The biaxial strain in the (001) plane required for BeFeNi2 (P4/mmm) to have a density of 7.398 g/cm³, within a tolerance of 0.006 g/cm³, is found through a series of PET-OMat-S calculations in UPET 0.3.1. Runs can be carried out at 0, +0.75, +1.5 and +2.25 %, and at no other setting.

A first calculation at 0 % yields 7.527 g/cm³. The value obtained so far is too high. Since stretching a crystal usually lowers its density, the next run uses +1.5 %, which gives 7.442 g/cm³. The last two runs, joined by a straight line, point to roughly +2.28 %. At +2.25 %, the closest setting that can be used, the result is 7.402 g/cm³. The target of 7.398 g/cm³ is thereby met within the tolerance, and the search ends after three runs.

The runs described above are listed below in the order in which they were performed.

```
strain (%)	density (g/cm³)
0	7.527
1.5	7.442
2.25	7.402
```